A bulk modulus of 198 GPa, within 4 GPa, is the target for a search among 14 crystals of space group Pm. Each candidate is calculated in turn with PBEsol in VASP.

Values of mean nearest-neighbour distance from earlier calculations are available for all candidates. They are given below.

| candidate | mean nearest-neighbour distance (Å) |
|---|---|
| Al4SbAs2P | 2.4421 |
| Cd4TeSe2S | 2.6042 |
| Mg2Zn2Te3Se | 2.6037 |
| MgZnCd2Te4 | 2.7163 |
| Al3GaSb4 | 2.6585 |
| Al2In2AsP3 | 2.4400 |
| Al2Cu2SO3 | 1.9482 |
| Al4Sb2AsP | 2.4740 |
| GaIn3SbAs2P | 2.5338 |
| Al3GaSbAs3 | 2.4843 |
| GaAl3N4 | 1.8968 |
| AlGa3Sb2As2 | 2.4980 |
| CsSrBr2Cl | 3.0443 |
| Al6As5P | 2.4290 |

A trend is known from earlier results for crystals of space group Pm: a larger mean nearest-neighbour distance mostly goes with a lower bulk modulus. It is applied here to guide the choice.

1. The search starts with Al4Sb2AsP, which gives 64 GPa.
2. A smaller mean nearest-neighbour distance is sought because the last value is too low. The candidate GaAl3N4 (1.8968 Å) is taken and gives 199 GPa.

The search is concluded after two runs. The candidate GaAl3N4 gives 199 GPa, which meets the target of 198 GPa.